The aim is to find the strain along [001] under uniaxial stress giving TaP (I4_1md) a uniaxial stress of 2.145 GPa, accurate to 0.500 GPa. Each run is an r2SCAN calculation in GPAW. The runs are restricted to -2, -1, +1 and +2 %. No other settings can be used.

The search begins with a run at +2 %, giving 4.580 GPa. The current value is too high. It is known that more stretching needs more tensile stress, so +1 % is the sensible next step. The run at +1 % gives 2.348 GPa. That is close enough to the target of 2.145 GPa, and the search stops after two runs.